**Screening crystals of space group P3m1 for a target bulk modulus**

We search 10 crystals of space group P3m1 for one with a bulk modulus of 434 GPa within 10 GPa, calculating bulk modulus with MACE-MPA-0 in MACE for one candidate at a time. From earlier calculations, the candidates have the following mean nearest-neighbour distances:

```json
[
  {"candidate": "HfNbN", "mean nearest-neighbour distance (Å)": 2.2127},
  {"candidate": "Ti4W3MoC4N4", "mean nearest-neighbour distance (Å)": 2.1621},
  {"candidate": "YZr2Ti", "mean nearest-neighbour distance (Å)": 3.0764},
  {"candidate": "Al2Ga2PN3", "mean nearest-neighbour distance (Å)": 1.9942},
  {"candidate": "TiNb4CN4", "mean nearest-neighbour distance (Å)": 2.2105},
  {"candidate": "WMo3N4", "mean nearest-neighbour distance (Å)": 2.1595},
  {"candidate": "LaYTe3", "mean nearest-neighbour distance (Å)": 3.1553},
  {"candidate": "MgZn3TeS3", "mean nearest-neighbour distance (Å)": 2.4101},
  {"candidate": "ZnSnAsP", "mean nearest-neighbour distance (Å)": 2.4948},
  {"candidate": "TaW2Mo3C6", "mean nearest-neighbour distance (Å)": 2.1906}
]
```

For crystals of space group P3m1, a lower bulk modulus is mostly found together with a larger mean nearest-neighbour distance, according to earlier results. Candidates are chosen accordingly. The first calculation, for LaYTe3, yields 40 GPa. The value falls short of the target. WMo3N4, whose mean nearest-neighbour distance is smaller at 2.1595 Å, is calculated next. It gives 434 GPa. With this result, the crystal matching the target of 434 GPa is found.